In3Cu5O4 (Cm) and the pressure needed for a target lattice parameter a

To find where the lattice parameter a of In3Cu5O4 (Cm) comes to 5.887 Å, within 0.010 Å, we vary the pressure and calculate each setting with r2SCAN in VASP. Only the settings 0, 2.5, 5 and 7.5 GPa are available for calculation.

At 2.5 GPa, the calculation returns 5.861 Å.
So far the result is too low, and physics points the way: pressure usually shortens the lattice parameters. The search therefore tries 0 GPa and obtains 5.932 Å.
The target of 5.887 Å falls in the gap between neighbouring settings 0 GPa and 2.5 GPa, and both results miss it by more than the tolerance. The search therefore settles on the nearer one, 2.5 GPa, with 5.861 Å, and notes that a straight line between the two results meets the target at about 1.6 GPa.